At what strain along [1-100] under uniaxial stress does the volume per atom of W4SeS7 (P3m1) come to 17.87 Å³, within 0.01 Å³? Calculations with PBE+D3(BJ) in GPAW will settle this. The calculations are limited to a fixed set of settings, namely 0, +0.8, +1.6 and +2.4 %, and no values in between are available.

A first run at 0 % yields 17.68 Å³. The value so far is too low. Since stretching a crystal usually gives it more volume, the next setting should lie on the side this indicates, and so we take +1.6 %, which gives 17.87 Å³. That settles it. At +1.6 %, the result of 17.87 Å³ lies within the tolerance, after two runs.